To see where the mean nearest-neighbour distance of MgZn3O4 (P3m1) comes to 1.959 Å within 0.001 Å, I varied the strain along [0001] under uniaxial stress and calculated each case with LDA in CP2K. The settings available to me are 0, +1.5, +3 and +4.5 %, and nothing in between.

My first run, at 0 %, gave 1.957 Å. The value so far was too low. Since stretching a crystal usually moves its atoms apart, I knew which side to go to, and the next run at +3 % gave 1.963 Å. A straight line through the last two runs reaches the target at about +1.0 %. The nearest setting I could use was +1.5 %, and it gave 1.959 Å. This is close enough to 1.959 Å, and the search ended with that run.